The search covers 8 crystals of two elements, with the goal of a band gap of 2.371 eV within 0.100 eV. One candidate at a time is calculated with rev-vdW-DF2, run in CP2K. Before these calculations, all structures were relaxed with r2SCAN+D3(BJ).

Each candidate's mean atomic mass, which is already available, is given in the table below.

```
candidate,structure,mean atomic mass (u)
HfS2,CdI2 type,80.9
Ta5Te2,I4/mmm,165.7
MoS2,P6_3/mmc,53.4
NbS2,Cmcm,52.3
TaSe2,P6_3/mmc,113.0
HfTe2,CdI2 type,144.6
AsCl3,P2_12_12_1,45.3
RuO4,P-43n,33.0
```

Earlier results for crystals of two elements show that those with a higher mean atomic mass mostly have a smaller band gap. This trend guides the choice of the next candidate.

The search starts with TaSe2. Its calculated band gap is 0.000 eV. The value is below the target. The next candidate therefore has a lower mean atomic mass: RuO4, at 33.0 u, gives 2.388 eV. The result falls within the tolerance, so this crystal is the one sought, found after two runs.